This entry records a search among 12 crystals that contain germanium for one with a minimum direct gap of 0.7 eV, to within 0.1 eV. Candidates are calculated one after another using G0W0@PBE in ABINIT. All calculations start from geometries relaxed with r2SCAN. The candidates and their known values of the mean atomic mass are listed below.

| candidate | structure | mean atomic mass (u) |
|---|---|---|
| ZrGeO4 | Cmmm | 38 |
| TlGeI3 | cubic perovskite | 132 |
| SiGe3 | P-4m2 | 61 |
| TiGeO3 | Amm2 | 34 |
| SiGe | zinc blende | 50 |
| Si3Ge | P-4m2 | 39 |
| SrAlGeH | P3m1 | 47 |
| Si3Ge | P3m1 | 39 |
| Si3Ge2Sn | P3m1 | 58 |
| GeSnO4 | Cmmm | 43 |
| SiGeO4 | Cmmm | 27 |
| CsGeBr3 | cubic perovskite | 89 |

The choice is guided by a trend seen in earlier results for crystals that contain germanium: where the mean atomic mass is higher, the minimum direct gap is mostly smaller.

1. For SiGeO4, the first candidate, the calculation gave 5.3 eV.
2. The value lies above the target. The next calculation was for TlGeI3, which has a higher mean atomic mass (132 u), and the result was 0.7 eV.

This identifies the crystal in question, and no further candidates were examined.